Finding the share of Ga replaced by Al that gives Ga2TeS2 (I4_1md) a chosen mean nearest-neighbour distance

The mean nearest-neighbour distance of Ga2TeS2 (I4_1md) depends on the share of Ga replaced by Al. We look for the share of Ga replaced by Al that gives 2.3459 Å, within 0.0001 Å. For this we run MS1 calculations in VASP 6.6.1. Settings in between cannot be run. The allowed settings are 0, 25, 50, 75 and 100 %.

We begin with 0 %. This gives 2.3581 Å. The first run was made at an extreme setting. Its result was too high. That leaves only the settings on one side. The next choice is 25 %, which gives 2.3518 Å. The last two runs give a linear estimate of about 48 %. The nearest available setting is 50 %. There we get 2.3459 Å. The value lies within the tolerance. We stop after three runs.

Every run from this section appears in the following table. The rows follow the order of the runs.

| share replaced (%) | mean nearest-neighbour distance (Å) |
|---|---|
| 0 | 2.3581 |
| 25 | 2.3518 |
| 50 | 2.3459 |